The minimum direct gap of Ca2HN (P-3m1) depends on the strain along [0001] under uniaxial stress. The setting at which it reaches 1.840 eV, within 0.004 eV, is located here by calculations with PBE in Quantum ESPRESSO 7.5. These calculations start from structures that had been relaxed with PBEsol. Only the settings -3, -2, -1 and 0 % are accessible to calculation.

A first calculation at 0 % yields 1.880 eV. The next run uses -1 % and gives 1.859 eV. It was chosen because the first run, at a setting at one end of the range, had given a value that was too high, which left only settings on one side. A straight line through the last two runs reaches the target at about -1.9 %. The nearest available setting is -2 %, which gives 1.838 eV. It agrees with the target of 1.840 eV within the tolerance, which concludes the search.